### Band gap of LaYO3 (P3m1) as a function of biaxial strain in the (0001) plane: locating a target value

This section determines, by PBEsol calculations in FLEUR, the biaxial strain in the (0001) plane that brings the band gap of LaYO3 (P3m1) to 3.835 eV with a tolerance of 0.010 eV. Runs may be carried out at 0, +1, +2 and +3 %, and at no other settings.

The search begins at 0 %, where the value is 3.990 eV. Next is +1 %, which gives 3.932 eV. It was chosen because the first run, at an extreme of the range, gave a value above the target, so only one side of the range was left to search. On a linear estimate from the two most recent runs, the target lies near +2.7 %. A run at +3 %, the nearest available setting, gives 3.805 eV. With the results at +1 % and +3 % on either side of the target, +2 % is chosen as a point in between, giving 3.874 eV. The target of 3.835 eV falls between the results for +2 % and +3 %, two neighbouring settings, and outside the tolerance of both. The search therefore closes with no setting found. The nearest result is 3.805 eV, from +3 %, and a straight-line estimate places the target at about +2.6 %.